This search uses GFN1-xTB in tblite to find out at which biaxial strain in the (001) plane the density of Ga2AsP (P-4m2) comes to 4.275 g/cm³, within 0.006 g/cm³. The available settings are limited to 0, +1, +2 and +3 %.

At 0 %, the first result is 4.394 g/cm³. The value so far is too high. Since stretching a crystal usually lowers its density, the next run uses +1 %, which gives 4.351 g/cm³. The last two runs, joined by a straight line, suggest about +2.8 %. At +3 %, the nearest setting on offer, the result is 4.272 g/cm³. That falls within tolerance, which finishes the search in three runs.

For reference, the runs described so far are collected below in the order in which they were made.

| strain (%) | density (g/cm³) |
|---|---|
| 0 | 4.394 |
| 1 | 4.351 |
| 3 | 4.272 |